The question here is which of 15 crystals that contain sodium has a minimum direct gap of 4.512 eV to within 0.100 eV. We calculate the minimum direct gap candidate by candidate with PBEsol+D3(BJ), using GPAW 26.7.0. Before the calculations reported here, each structure was relaxed with PBEsol.

The mean atomic mass is already known for every candidate and is listed below.

\begin{tabular}{lrr}
\hline
candidate & structure & mean atomic mass (u) \\
\hline
NaTlO & P6\_3mc & 81.1 \\
NaClO3 & P2\_1/m & 21.3 \\
NaN3 & C2/m & 16.3 \\
NaNO2 & Imm2 & 17.2 \\
NaLiIn4Ag2S8 & C2 & 60.1 \\
Na5InS4 & P2\_1/m & 35.8 \\
NaP2HO6 & R32 & 18.2 \\
Na4H3F & P4/mmm & 14.2 \\
NaGaO2 & P6\_3/mmc & 31.2 \\
NaLiCu2Se2 & Immm & 52.5 \\
NaLiS2 & P6\_3/mmc & 23.5 \\
NaLaMg4Bi4 & P2/m & 109.5 \\
NaNO3 & R-3c & 17.0 \\
NaLaMg4P4 & P2/m & 38.3 \\
Na4HgP2 & R-3m & 50.6 \\
\hline
\end{tabular}

Among crystals that contain sodium, a higher mean atomic mass has mostly gone together with a smaller minimum direct gap in earlier results. This trend guides which candidate we try next.

1. Calculating NaLaMg4P4 first, we find a minimum direct gap of 0.918 eV.
2. The value lies below the target, so we move to Na4H3F, whose lower mean atomic mass of 14.2 u should help. It gives 4.542 eV.

That result lies within the tolerance, which makes this crystal the one sought. The search took two runs in total.